### Finding the biaxial strain in the (11-20) plane that gives Al2O3 (R-3c) the wanted minimum direct gap

We look for the biaxial strain in the (11-20) plane that brings the minimum direct gap of Al2O3 (R-3c) to 6.995 eV, to within 0.020 eV, calculating with r2SCAN in the unnamed code. The settings available for the runs were -0.75, 0, +0.75 and +1.5 %, and no others.

At 0 %, the first calculation gives 7.137 eV.
This is too high, but a single point does not show the direction, so we make a second run at -0.75 %. The result is 7.224 eV.
A linear estimate from the last two runs puts the target near +1.22 %, so we run at +1.5 %, the closest setting available, and get 6.811 eV.
The straight line through the last two points meets the target at roughly +0.50 %. At +0.75 %, the closest available setting, the result is 7.000 eV.
With this result inside the tolerance, we can stop the search.